Using PBEsol in Quantum ESPRESSO, we work through 13 films that contain indium, one at a time, in search of a surface energy of 0.93 J/m² within 0.03 J/m².

The following table shows the mean nearest-neighbour distance of each candidate, taken from earlier calculations.

```json
[
  {"candidate": "GaInSbN(11-20)", "crystal structure": "R3m", "film": "3.9 Å", "mean nearest-neighbour distance (Å)": 2.09},
  {"candidate": "Ga2InAs3(110)", "crystal structure": "Cmc2_1", "film": "12.0 Å", "mean nearest-neighbour distance (Å)": 2.46},
  {"candidate": "In5Sn(010)", "crystal structure": "C2/m", "film": "3.4 Å", "mean nearest-neighbour distance (Å)": 3.01},
  {"candidate": "Al3GaIn2As3P3(010)", "crystal structure": "Cm", "film": "18.2 Å", "mean nearest-neighbour distance (Å)": 2.41},
  {"candidate": "AgInTe2(11-20)", "crystal structure": "R3m", "film": "4.6 Å", "mean nearest-neighbour distance (Å)": 2.71},
  {"candidate": "In2SbP(11-20)", "crystal structure": "R-3m", "film": "5.9 Å", "mean nearest-neighbour distance (Å)": 2.71},
  {"candidate": "GaInO3(10-10)", "crystal structure": "P6_3/mmc", "film": "5.8 Å", "mean nearest-neighbour distance (Å)": 1.96},
  {"candidate": "InCuTe2(110)", "crystal structure": "I-42d", "film": "6.5 Å", "mean nearest-neighbour distance (Å)": 2.58},
  {"candidate": "YInN2(110)", "crystal structure": "P4/mmm", "film": "4.8 Å", "mean nearest-neighbour distance (Å)": 2.27},
  {"candidate": "In2TeC(11-20)", "crystal structure": "R3m", "film": "5.9 Å", "mean nearest-neighbour distance (Å)": 2.33},
  {"candidate": "YScIn2N4(010)", "crystal structure": "C2/m", "film": "5.0 Å", "mean nearest-neighbour distance (Å)": 2.21},
  {"candidate": "Y2ScInN4(110)", "crystal structure": "P4mm", "film": "7.1 Å", "mean nearest-neighbour distance (Å)": 2.26},
  {"candidate": "AlGa2In2P5(010)", "crystal structure": "Imm2", "film": "7.9 Å", "mean nearest-neighbour distance (Å)": 2.38}
]
```

Among films that contain indium, a larger mean nearest-neighbour distance mostly goes with a lower surface energy, according to earlier results. The search uses this to pick the next candidate.

The search starts at In2TeC(11-20), whose surface energy is 0.65 J/m². This is too low, so we turn to a crystal with a smaller mean nearest-neighbour distance: YScIn2N4(010), with 2.21 Å, which gives 2.25 J/m². The last two results, joined by a straight line, point to a mean nearest-neighbour distance of about 2.31 Å. Among the candidates left, YInN2(110) with 2.27 Å is nearest, and its result is 0.91 J/m². The value lies within the tolerance, so this is the crystal in question and no further candidates need checking.